**Ge2SeS (P2_1/m): finding the shear strain between [100] and [010] that gives a chosen band gap**

We seek the shear strain between [100] and [010] at which the band gap of Ge2SeS (P2_1/m) comes to 0.931 eV, within 0.004 eV. Each run is a calculation with rev-vdW-DF2 in VASP. The available runs are limited to 0, +1.5, +3 and +4.5 %.

At +4.5 %, the calculation yields 0.836 eV. The opening run sat at one end of the range of settings. Its value is too low. This leaves only the settings on one side. The search continues with +3 %, which yields 0.900 eV.

The direction was right, but the step was too short. At +1.5 %, further along, the value is 0.921 eV. A further step in the same direction is needed. The run at 0 % gives 0.930 eV. This value is close enough to the target of 0.931 eV. No further run is needed.